The target is a band gap of 1.897 eV, with a tolerance of 0.080 eV. The candidates are 10 crystals of space group R-3m that contain iodine. The band gap comes from PBE+D3(BJ) calculations in the unnamed code, one crystal at a time. The mean atomic mass of each candidate is already known and listed below.

| candidate | mean atomic mass (u) |
|---|---|
| PbI2 | 154 |
| MnPbI4 | 128 |
| CdPbI4 | 138 |
| HgPbI4 | 153 |
| InCuI4 | 114 |
| ZnPbI4 | 130 |
| InAuI4 | 137 |
| LiInI4 | 105 |
| AlAuI4 | 122 |
| InAgI4 | 122 |

For crystals of space group R-3m that contain iodine, the mean atomic mass and the band gap mostly rise together. Earlier results show this. The choice of the next candidate follows it.

Starting with ZnPbI4 gives 1.389 eV. The value falls short. Moving to a higher mean atomic mass, the next candidate is CdPbI4 (138 u). It gives 1.896 eV. The crystal meets the target. No further candidates are needed.